Finding the strain along a shortest lattice vector under uniaxial stress that gave ReMoTe2S2 (single layer) a set density of states near the Fermi level

Goal: a density of states near the Fermi level of 0.434 states/eV per atom (within 0.006 states/eV per atom) for ReMoTe2S2 (single layer), to be reached by adjusting the strain along a shortest lattice vector under uniaxial stress. All runs used PBEsol in GPAW. Settings available for the runs: -2.4, -1.2, 0, +1.2 and +2.4 %. Nothing in between could be run.

Run 1 was made at 0 % and gave 0.491 states/eV per atom. Too high. With only one point the direction was not known, so a second run followed at +2.4 %, giving 0.580 states/eV per atom. A straight line through the last two runs reached the target at about -1.5 %. The nearest available setting was -1.2 %, which gave 0.452 states/eV per atom. Right direction, too short a step. Continued to -2.4 %: 0.421 states/eV per atom. The search ended without a match. The target, 0.434 states/eV per atom, lay between the results for -2.4 % and -1.2 %, two neighbouring settings, yet both missed it by more than the tolerance. -2.4 % came closest at 0.421 states/eV per atom. Linear interpolation put the target at roughly -1.9 %.